The biaxial strain in the (001) plane required for a chosen volume per atom in Si3Ge2 (C2/m)

We wish to determine the biaxial strain in the (001) plane for which Si3Ge2 (C2/m) has a volume per atom of 21.17 Å³, allowing a tolerance of 0.06 Å³. Each trial is a calculation with PBEsol, carried out in GPAW 26.7.0. Only the settings -2, -1, 0, +1 and +2 % may be used for runs. Intermediate values are not accessible.

Starting at -1 %, we obtain 20.88 Å³.

As the value found so far is too low and stretching a crystal usually gives it more volume, the search continues with 0 %. The result at this setting is 21.17 Å³. The result is within the tolerance, so the target of 21.17 Å³ is met and no further runs are needed.